The aim was to find the biaxial strain in the (001) plane at which the volume per atom of LiAlPbBi2 (Pmmm) reached 30.187 Å³, within 0.050 Å³. This was answered with LDA calculations in GPAW 26.7.0. The set of settings was fixed in advance at 0, +1.2, +2.4 and +3.6 %, so runs could be made at these values only.

The search began at 0 %, which gave 29.774 Å³. Because stretching a crystal usually gives it more volume and the value so far was too low, the setting +1.2 % was tried next. It gave 30.175 Å³. With this the target was reached within the tolerance. The search took two runs in total.